This section describes a search among 12 crystals that contain copper for a Young's modulus of 48.46 GPa, with a tolerance of 6.00 GPa. Calculations are performed with MACE-MPA-0 in MACE 0.3.16, one candidate at a time.

Earlier calculations provide the volume per atom for each candidate. These values are collected below.

| candidate | structure | volume per atom (Å³) |
|---|---|---|
| Mg3Cu3As4 | P-43m | 20.274 |
| CoNi2Cu | R3m | 11.159 |
| TiCuRuW | P4mm | 14.343 |
| InNi2CuSb | P3m1 | 16.212 |
| Ti2CuIr | P4/mmm | 14.721 |
| LiIn2Cu3 | P6_3/mmc | 18.745 |
| Ce2CuS4 | I4/mmm | 20.841 |
| Cu2AgPt | P4mm | 14.420 |
| CuAu5Sn6 | C2/m | 23.134 |
| InCuSi2O6 | R3 | 10.237 |
| MgCu2SiSe3S | Cm | 21.672 |
| LiCuOs2O6 | R32 | 10.252 |

For crystals that contain copper, it is known from earlier results that a larger volume per atom is mostly accompanied by a lower Young's modulus. This trend is used to select the next candidate.

The calculation of Mg3Cu3As4 is carried out first and gives 55.61 GPa. A larger volume per atom is sought in the next candidate because the last result lies above the target. This leads to Ce2CuS4, with 20.841 Å³, which gives 58.70 GPa. The result for Ce2CuS4 moved away from the target, contrary to the rule of thumb, which shows that the volume per atom is not the only factor. The search is continued. A larger volume per atom is sought in the next candidate because the last result lies above the target. This leads to MgCu2SiSe3S, with 21.672 Å³, which gives 58.31 GPa. This result is above the target, so a crystal with a larger volume per atom is taken next: CuAu5Sn6, whose volume per atom is 23.134 Å³. It gives 46.30 GPa. The search ends here, since this crystal reaches the target of 48.46 GPa within the tolerance after four runs.